**Te (Pm-3m): determination of the share of Te replaced by Se that yields a target volume per atom**

The share of Te replaced by Se at which the volume per atom of Te (Pm-3m) equals 27.62 Å³ within 0.50 Å³ is sought. Calculations are carried out with PET-OMAD-S in UPET. The available settings are limited to 0, 37.5, 62.5, 87.5 and 100 %, and no runs are possible at other values.

At 0 %, a value of 31.12 Å³ is obtained in the first run. With the first run made at a limit of the range and its value too high, settings on only one side are left for consideration. 37.5 % is selected next. The result is 27.40 Å³. The target is thereby met within the tolerance, so no further runs are made. The setting at which exactly 27.62 Å³ would be reached is estimated at about 35.3 % by interpolating between the runs.